At which biaxial strain in the (001) plane does the density of W5Mo2 (I4/mmm) reach 15.9 g/cm³, within 0.1 g/cm³? I answer this question with calculations using PBE in VASP. The available data are limited to the settings -1.2, 0, +1.2 and +2.4 %.

The first run, at 0 %, gives 16.4 g/cm³. It is known that stretching a crystal usually lowers its density. With the current value too high, this points me towards +2.4 %, where the result is 15.9 g/cm³. That is close enough to 15.9 g/cm³, and the search is complete.